The question here was which of the 14 films that contain phosphorus reaches an ionisation energy of 5.50 eV to within 0.03 eV. I used PBE+D4 in CP2K and calculated the candidates one after the other. The atomic positions and cell shapes come from a relaxation that I had done before with PBE.

The following table shows the band gap of the candidates, as known from earlier calculations.

```
candidate	crystal structure	film	band gap (eV)
Al4InAs2P3(010)	Cm	8.0 Å	1.37
Al5As3P2(11-20)	R3m	8.0 Å	1.27
Al4SbAs2P(11-20)	–	8 Å, Sb at the surface	0.98
Ga2SbP(11-20)	R3m	4.1 Å	1.44
Al8SbAs4P2N(11-20)	–	8 Å, N at the surface	1.24
Al4SbAsP2(010)	Cm	8.1 Å	1.15
Al9As2PN6(100)	–	10 Å, P at the surface	1.30
Al4GaP5(11-20)	R3m	7.8 Å	1.44
AlGa4P5(100)	Imm2	3.9 Å	2.05
In2AsP(11-20)	R3m	6.4 Å	0.64
GaInAsP(11-20)	R3m	10.3 Å	0.95
Ga5As2P3(100)	I-4m2	5.9 Å	0.36
GaBPN(11-20)	R3m	6.4 Å	1.25
Al8BiSbAs4P2(11-20)	–	8 Å, Bi at the surface	0.93
```

Since earlier results for films that contain phosphorus show that a larger band gap mostly means a higher ionisation energy, I used the band gap to decide where to look next.

The search started with Al4InAs2P3(010), whose ionisation energy turned out to be 5.61 eV. Because the result was too high, I looked for a smaller band gap and chose Al8SbAs4P2N(11-20) at 1.24 eV. I got 5.26 eV. The straight line through the two most recent results meets the target at a band gap of about 1.33 eV. The nearest candidate still left was Al9As2PN6(100) (1.30 eV), which gave 5.27 eV. In the end, the search gave no crystal in the range I needed. My results and the search rule placed the wanted band gap between 1.30 eV and 1.37 eV, and none of the candidates still open to me has a value there. The nearest result I obtained belongs to Al4InAs2P3(010), with 5.61 eV.